Objective: identify which of 13 crystals of space group Pm-3m that contain sulfur has a density of 7.85 g/cm³, within 0.20 g/cm³. The density is calculated with r2SCAN in VASP 6.6.1, one candidate at a time. The candidates and their known mean atomic mass values are as follows.

```
candidate	mean atomic mass (u)
MgSn3S4	63.6
Pb4TeS3	131.6
Pb4Se3S	137.2
ZnSn3S4	68.7
Ba3PbS4	93.4
Cd4TeS3	84.2
SnPb3S4	108.6
Sr4SeS3	65.7
Sc3MnS4	39.8
MgCd3S4	61.2
Sr3PbS4	74.8
Cd3SnS4	73.0
S	32.1
```

Among crystals of space group Pm-3m that contain sulfur, mean atomic mass and density mostly rise together in earlier results: a higher mean atomic mass goes with a higher density. The search uses this. Candidate 1: SnPb3S4. Result: 6.88 g/cm³. The last value is too low. Moving to a higher mean atomic mass, the next candidate is Pb4TeS3, with 131.6 u. It gives 7.59 g/cm³. The result is below the target, so the next candidate has a higher mean atomic mass: Pb4Se3S, at 137.2 u. It gives 7.90 g/cm³. The target of 7.85 g/cm³ is met by this crystal, and the search stops here.